# Screening films with (100) faces for a prescribed electron affinity

Among 12 films with (100) faces, one is to be found whose electron affinity equals 4.64 eV within a tolerance of 0.07 eV. The candidates are calculated one after another, with HSE06@PBE in GPAW 26.7.0. The geometries were taken from an earlier relaxation carried out with PBEsol. Earlier calculations provide the band gap for every candidate, as given in the following table.

| candidate | crystal structure | film | band gap (eV) |
|---|---|---|---|
| Cd2PbS3(100) | Imm2 | 6.3 Å | 2.3 |
| GeO2(100) | P4_12_12 | 9.9 Å | 5.1 |
| MgSiO3(100) | C2/m | 20.7 Å | 5.1 |
| Ga3As2P(100) | Pmn2_1 | 5.9 Å | 0.9 |
| NaHS(100) | – | 11 Å, Na at the surface | 4.1 |
| In3AsP2(100) | I-4m2 | 8.4 Å | 1.7 |
| Te8S(100) | C2 | 7.4 Å | 1.2 |
| In2SeS(100) | Pmn2_1 | 6.0 Å | 1.3 |
| Pb2SeS(100) | P4/nmm | 8.6 Å | 1.6 |
| MgPbO2(100) | P4/nmm | 6.0 Å | 2.6 |
| Nb2SeCO2(100) | P2_1 | 16.3 Å | 1.3 |
| Bi2Se2O(100) | P4/nmm | 4.0 Å | 1.9 |

Among films with (100) faces, a larger band gap has mostly been found to go with a smaller electron affinity. The choice of candidates is guided accordingly. The search is begun with Te8S(100), for which 3.82 eV is obtained. This is too low, so a crystal with a smaller band gap is taken next: Ga3As2P(100), whose band gap is 0.9 eV. It gives 4.65 eV. This result is within the tolerance of the target, so the search among the crystals is complete.